The aim here is to find the pressure that gives TaWMo2C4 (P3m1) a lattice parameter c of 11.3552 Å within 0.0020 Å. All calculations were done with r2SCAN in VASP. Only 0, 1.5, 3 and 4.5 GPa can be used as settings.

A first run at 0 GPa results in 11.3686 Å.

I found the value to be too high. As pressure usually shortens the lattice parameters, the next setting to try was 1.5 GPa, and it gave 11.3558 Å. The value is within the tolerance, so the search was complete after two runs.